Search over pressure for a prescribed lattice parameter a of Nb (bcc)

This search determines the pressure that brings the lattice parameter a of Nb (bcc) to 3.27 Å, within 0.01 Å. Calculations use PBE and are performed in ABINIT. Runs are available only at the following settings: 0, 4, 8 and 16 GPa.

At 0 GPa, the calculated value is 3.31 Å. As pressure usually shortens the lattice parameters, a value that is too high indicates on which side to continue. The next run uses 8 GPa and yields 3.27 Å. This meets the target: at 8 GPa the value is 3.27 Å. The search used two runs.